Dependence of the uniaxial stress of GaIn2Te2Se (Immm) on the strain along [010] under uniaxial stress

The question here is which strain along [010] under uniaxial stress gives GaIn2Te2Se (Immm) a uniaxial stress of -1.481 GPa, within 0.300 GPa. It is answered by a series of PBEsol calculations in VASP. Calculations are available only at the settings -3, -1.5, +1.5 and +3 %.

The search begins at -3 %, where the result is -3.142 GPa. At this stage the value was too low. It is known that more stretching needs more tensile stress. The search therefore turned to -1.5 %, and the result was -1.456 GPa. The result falls within the tolerance, which ends the search after two runs. If the results are interpolated, the setting that gives exactly -1.481 GPa is about -1.52 %.